A search among crystals of space group C2/m for a chosen density

The task here is to find, among 10 crystals of space group C2/m, a crystal whose density is 15.7 g/cm³ within 0.4 g/cm³. Each candidate is calculated in turn with PET-OMat-S in UPET 0.3.1.

As a guide, the following table lists the known mean atomic mass of each candidate.

```
candidate	mean atomic mass (u)
Si3Ge	39.2
YScGa6N8	41.5
TaNbW2	160.4
Ta6CN2	125.1
Co3PdSi8	42.3
YSc5N6	33.1
Hf3NbN4	85.6
Zn2Ni3Sn2	77.8
Sc6As2S	50.2
Co3Se4	70.4
```

For crystals of space group C2/m, earlier results indicate that the density is mostly higher where the mean atomic mass is higher. The choice of candidates follows this trend.

We begin with Co3Se4, whose density comes out at 7.2 g/cm³. This is too low, so the next candidate should have a higher mean atomic mass. We take TaNbW2, with a mean atomic mass of 160.4 u, and obtain 15.6 g/cm³. This value lies within the tolerance of the target, so this crystal is the one we were looking for.